### How the mean nearest-neighbour distance of Sc4N3F3 (C2) depends on strain along [100] under uniaxial stress: status of the search

The aim of this search is the strain along [100] under uniaxial stress that brings the mean nearest-neighbour distance of Sc4N3F3 (C2) to 2.069 Å within 0.001 Å. All runs use PET-MAD-S 1.6 in UPET. Runs are possible only at -2, -1, 0, +1 and +2 %, so the answer has to come from these settings.

I started at 0 %, which gives 2.076 Å. The value so far was too high. Since stretching a crystal usually moves its atoms apart, I moved to −2 %, on the side this points to, and obtained 2.062 Å. A straight line through the last two runs reaches the target at about −1.0 %. The nearest available setting is −1 %, which gives 2.069 Å. With that, the target of 2.069 Å is met within the tolerance, after three runs in total.

The runs described in this report are summarised below in the order they were made.

```
strain (%)  mean nearest-neighbour distance (Å)
0                                         2.076
−2                                        2.062
−1                                        2.069
```